The task: among 9 crystals that contain oxygen, find one with a band gap of 3.147 eV, within 0.100 eV. Each candidate is calculated in turn with mBJ in VASP 6.6.1. The structures were relaxed beforehand with PBEsol, a different method.

Known beforehand is the mean atomic mass of each candidate:

```
candidate         mean atomic mass (u)
AlBiO4 (P3_221)                   50.0
ScAlCdO4 (R3m)                    35.5
GeSnO4 (Cmmm)                     42.6
SnO2 (P4_2/mnm)                   50.2
SnSiO4 (C222_1)                   35.1
YNbO4 (P2/c)                      41.0
YNbO4 (I-4m2)                     41.0
AlInCu2O4 (P2/m)                  41.6
Mg3AlGaO6 (R3m)                   24.1
```

Among crystals that contain oxygen, a higher mean atomic mass mostly goes with a smaller band gap. Earlier results show this. We use it to pick the next candidate.

Candidate one is SnO2. Its calculated band gap is 2.846 eV.

This falls short. A lower mean atomic mass should help, so AlBiO4 is tried. Its mean atomic mass is 50.0 u, its result 2.667 eV.

For AlBiO4, the value went the wrong way. So mean atomic mass alone does not decide the result. We continue. Since the result was below the target, I moved to a lower mean atomic mass and tried GeSnO4 (42.6 u), which gave 2.917 eV.

A straight line through the last two results puts the target at a mean atomic mass of about 35.8 u. Of those left, ScAlCdO4 comes nearest, at 35.5 u. It gives 3.210 eV.

It meets the tolerance. This crystal is the answer, found after four runs.